Finding the biaxial strain in the (0001) plane that sets the mean nearest-neighbour distance of WN (P6_3/mmc)

For WN (P6_3/mmc) we seek the biaxial strain in the (0001) plane that brings its mean nearest-neighbour distance to 2.1500 Å, allowing a tolerance of 0.0020 Å. The calculations are run with PBE in CP2K. Runs are available at -3, -1.5, 0, +1.5 and +3 % only, so the answer must be sought among these settings.

A first calculation at 0 % yields 2.1707 Å. Our value is too high at this stage. Since stretching a crystal usually moves its atoms apart, the next setting to try is −1.5 %, and it gives 2.1601 Å. Drawing a straight line through the two most recent results, we expect the target near −2.9 %. We therefore run at −3 %, the closest setting to hand, and obtain 2.1506 Å. This lies within the tolerance, so we are finished after three runs.